Target mean nearest-neighbour distance among crystals that contain zinc

Which of 12 crystals that contain zinc has a mean nearest-neighbour distance of 2.0268 Å, within 0.0300 Å? The mean nearest-neighbour distance is calculated with MACE-MPA-0 in MACE, one candidate at a time.

Each candidate's mean atomic mass is known beforehand and listed below.

| candidate | structure | mean atomic mass (u) |
|---|---|---|
| ZnMoO4 | P2/c | 37.6 |
| MgZn2Te3 | P3m1 | 89.6 |
| Mg2ZnCd2O5 | Cm | 41.9 |
| ZnPb3Se4 | R-3m | 125.4 |
| CaZnO2 | R3m | 34.4 |
| Mg4ZnCdAs4 | Pm | 57.5 |
| ScZn4AlO7 | P6_3/mmc | 34.3 |
| MgZnSeS | R3m | 50.2 |
| CaZnO2 | C2/m | 34.4 |
| TiZn2SnO6 | C2/m | 39.3 |
| ZnCu2SiTe4 | Aem2 | 91.4 |
| LiZn2Ir | Heusler | 82.5 |

The choice is guided by earlier results for crystals that contain zinc: where the mean atomic mass is higher, the mean nearest-neighbour distance is mostly larger as well. First candidate: ZnCu2SiTe4, giving 2.5761 Å. This is too high, so a crystal with a lower mean atomic mass comes next: Mg2ZnCd2O5, with 41.9 u. It gives 2.0369 Å. The value falls inside the tolerance, so the search stops with this crystal.